Calculations (PBE, VASP) are used to find at which biaxial strain in the (0001) plane the in-plane stress of ZnSiN2 (R3m) equals -3.4 GPa, to within 0.6 GPa. Calculations can be carried out at -1.6, -0.8, +0.8 and +1.6 % and at no other settings.

Starting at +1.6 %, a value of 5.8 GPa is found. The value so far is too high. Since more stretching needs more tensile stress, the next setting was taken on the side this indicates: +0.8 %, which gave 3.0 GPa. The linear estimate is about -1.03 %. Nearest setting: -0.8 %. Result: -3.2 GPa. This falls within the tolerance, so no further settings were tried.